Find which of 14 crystals of three elements has a maximum zone-centre phonon frequency without LO shift within 8.0 cm⁻¹ of 339.4 cm⁻¹. Each candidate is calculated in turn, using PBE+D3(BJ) in GPAW 26.7.0.

From earlier calculations, the mean nearest-neighbour distances of the candidates are as follows.

\begin{tabular}{lrr}
\hline
candidate & structure & mean nearest-neighbour distance (Å) \\
\hline
GaInS2 & P6\_3mc & 2.445 \\
Zn2TeSe & P3m1 & 2.497 \\
ReSeS & R3m & 2.436 \\
WTeS & P-6m2 & 2.569 \\
HfSeS & P2/m & 2.585 \\
MoAsBr & R3m & 2.566 \\
Sc2Zn2S5 & P-3m1 & 2.491 \\
GeSeS & P-3m1 & 2.493 \\
As2TeC2 & P-3m1 & 2.088 \\
GaInS2 & P-6m2 & 2.445 \\
NaAgSe & P4/nmm & 2.819 \\
SbAsP2 & P1 & 2.426 \\
HfSiTe & P4/nmm & 2.748 \\
SnSeS & P2/m & 2.635 \\
\hline
\end{tabular}

For crystals of three elements, earlier results show the maximum zone-centre phonon frequency without LO shift is mostly lower where the mean nearest-neighbour distance is larger. That points the way.

Candidate 1 is NaAgSe, with a maximum zone-centre phonon frequency without LO shift of 187.5 cm⁻¹. The result is too low, so a crystal with a smaller mean nearest-neighbour distance comes next: MoAsBr, with a mean nearest-neighbour distance of 2.566 Å. It gives 307.9 cm⁻¹. A linear estimate from the last two results gives a mean nearest-neighbour distance of roughly 2.500 Å. The closest remaining candidate is Zn2TeSe, at 2.497 Å, which gives 215.0 cm⁻¹. For Zn2TeSe the value moved the wrong way, so the mean nearest-neighbour distance is clearly not the only factor. The search carries on. Since the value falls short of the target, we choose a smaller mean nearest-neighbour distance: SbAsP2 (2.426 Å), which gives 336.7 cm⁻¹. The result agrees with the target of 339.4 cm⁻¹ within the tolerance, so this is the crystal sought.